Question: which of 10 crystals of space group P3m1 has a band gap of 0.375 eV, within 0.050 eV? The band gap is calculated for one candidate at a time, with LDA (VWN) in FLEUR. Geometries come from an earlier relaxation with PBEsol. The mean atomic mass, already known, is listed for each candidate:

| candidate | mean atomic mass (u) |
|---|---|
| Ta3CrMo2N6 | 72.57 |
| Cd2TeS | 96.12 |
| ScAlGaN3 | 30.61 |
| MgCdHgS3 | 72.25 |
| Cu2ICl | 72.36 |
| MgZnO2 | 30.42 |
| Mg2HgS3 | 57.56 |
| Cd6Se5S | 91.78 |
| MnCoPt2 | 126.01 |
| ZrWSi | 101.05 |

Guide for the choice: in earlier results for crystals of space group P3m1, a higher mean atomic mass mostly comes with a smaller band gap.

For Cd2TeS, taken first, the band gap is 0.000 eV.

The result is below target. Next comes Ta3CrMo2N6, whose mean atomic mass is lower at 72.57 u, and it gives 0.000 eV.

The result lies below the target. The next candidate therefore has a lower mean atomic mass: Mg2HgS3, at 57.56 u, which gives 0.954 eV.

Linear estimate: target at a mean atomic mass near 66.67 u. Of the remaining candidates, MgCdHgS3 at 72.25 u comes closest. Result: 0.591 eV.

By a straight-line estimate the target lies at a mean atomic mass of about 80.99 u. Next is Cu2ICl (72.36 u), the closest left: 0.388 eV.

That matches. Search done after five runs.